The objective was a bulk modulus of 35 GPa, within 3 GPa, from one of 11 crystals that contain barium. Candidates were calculated one after another in MACE 0.3.16 with MACE-MPA-0+D3(BJ).

From earlier calculations, the formation energy was available for every candidate:

```
candidate     structure  formation energy (eV/atom)
BaSr2ZrTi2O9      P-3m1                       −3.38
Ba2GdSbO6         Fm-3m                       −2.91
Ba3Pb2O7         I4/mmm                       −2.10
Ba3Ti2SnO9         Amm2                       −3.03
Ba2ZrTiO6         Fm-3m                       −3.39
BaSrZrTiO6         Pmm2                       −3.39
Ba2YbSbO6         Fm-3m                       −2.66
BaZr2PbO6          Pmm2                       −3.05
BaYbPCl             R3m                       −1.79
Ba2SrTi3O9        P-3m1                       −3.34
BaSr2Hf3O9       P4/mmm                       −3.62
```

The candidates were ordered using a trend found in earlier results for crystals that contain barium: those with a higher formation energy mostly had a lower bulk modulus.

The search started with Ba2SrTi3O9, which gave 181 GPa. With the result too high, the search moved to a higher formation energy: BaYbPCl (−1.79 eV/atom), which gave 34 GPa. This crystal matched the requirement, and the search ended after two runs.